# Search for a given maximum zone-centre phonon frequency without LO shift among crystals of four elements

The question addressed here is which of 11 crystals of four elements has a maximum zone-centre phonon frequency without LO shift of 378.7 cm⁻¹, within 20.0 cm⁻¹. The maximum zone-centre phonon frequency without LO shift is calculated for one candidate at a time with PET-OMat-S in UPET 0.3.1.

For each candidate the volume per atom is known from prior calculations, as set out below.

```
candidate	structure	volume per atom (Å³)
NbW2Si3Ge3	I4mm	14.9
Fe2CoNi4Pd	Pmmm	11.7
Ta2VW3C6	Cm	10.7
Y3AlInN5	R3m	13.1
LiTiPbH6	F-43m	11.7
Co2Pt2SiGe	P3m1	14.0
ScZn2CuSe4	I-42m	24.2
Al2FeRuO6	R3	9.9
TiGa3In2Sb6	Pmm2	32.5
Y2Sc5GaN8	C222	12.2
InCuAu2Sn2	Immm	21.0
```

The choice of candidates rests on earlier findings for crystals of four elements, according to which their volumes per atom and maximum zone-centre phonon frequencies without LO shift mostly vary in opposite directions.

The first calculation concerns Y2Sc5GaN8 and yields a maximum zone-centre phonon frequency without LO shift of 670.4 cm⁻¹. The value lies above the target. The next candidate is therefore NbW2Si3Ge3, with a larger volume per atom of 14.9 Å³, and its calculation yields 392.7 cm⁻¹. Accordingly, this is the crystal sought, and no further candidates need to be examined.